Which biaxial strain in the (0001) plane brings the volume per atom of Sn4Se3S5 (P3m1) to 24.151 Å³, within 0.040 Å³? The answer is sought with PBE+D3(BJ) in GPAW. Calculations are available only at the following settings: 0, +1, +2 and +3 %.

The search begins at 0 %, with a result of 23.633 Å³.

So far the result is too low. It is known that stretching a crystal usually gives it more volume. The search therefore continues with +2 % and obtains 24.164 Å³. The search is complete, since the result now meets the target of 24.151 Å³ within the tolerance. It used two runs.